Screening crystals of space group P4mm that contain platinum by net spin moment per atom

One of 11 crystals of space group P4mm that contain platinum is to be found whose net spin moment per atom is 1.028 μB, to within 0.040 μB. PBEsol calculations in GPAW 26.7.0 treat one candidate at a time. The crystal structures were relaxed beforehand with PBE. Known densities of states near the Fermi level of the candidates, from earlier calculations:

```
candidate,DOS within 0.2 eV of the Fermi level (states/eV per atom)
Co3PtSi4,0.82
AlCoCuPt,0.85
CrFeNiPt,0.99
MnPdPt2,1.17
FeNi4Pd2Pt,1.24
CoNiPdPt,1.17
CoNiCuPt,1.01
Al3CoPtRh,0.45
TaFeNiPt,0.96
FeNiPtMo,0.85
MnCoNiPt,1.46
```

In earlier results for crystals of space group P4mm that contain platinum, densities of states near the Fermi level and net spin moments per atom mostly rise together. A higher density of states near the Fermi level thus suggests a larger net spin moment per atom. For Al3CoPtRh, the first candidate, the net spin moment per atom is 0.104 μB. Since the value is too low, the next candidate has a higher density of states near the Fermi level: MnPdPt2, with 1.17 states/eV per atom. Result: 1.026 μB. This crystal meets the target 1.028 μB, and the search ends.